# A set density sought among crystals that contain phosphorus

Aim of this series: pick out, from 10 crystals that contain phosphorus, a crystal with a density of 5.8 g/cm³ within 0.1 g/cm³, calculating one candidate at a time with r2SCAN in VASP. Candidates, with their mean atomic mass already known:

```
candidate         mean atomic mass (u)
Al2InP3 (P3m1)                      44
Al5As3P2 (I-4m2)                    42
Zn2PBr (P3m1)                       60
InP (rock salt)                     73
Na4PC4N3 (Fmm2)                     18
AlGa3P4 (Cm)                        45
K2AuPCl6 (Fm-3m)                    52
Pb4Bi2PN (Amm2)                    161
Al2SbP3 (P3m1)                      45
Ti3PO2 (P-3m1)                      34
```

Previous results for crystals that contain phosphorus had shown that the density was mostly higher where the mean atomic mass was higher. This was used to pick candidates.

1. The first crystal calculated was Pb4Bi2PN, with a result of 9.9 g/cm³.
2. Since the value was too high, the next candidate needed a lower mean atomic mass. InP, at 73 u, was run and gave 5.8 g/cm³.

Its result lay within the tolerance, so this was the crystal looked for. The search ended after two runs.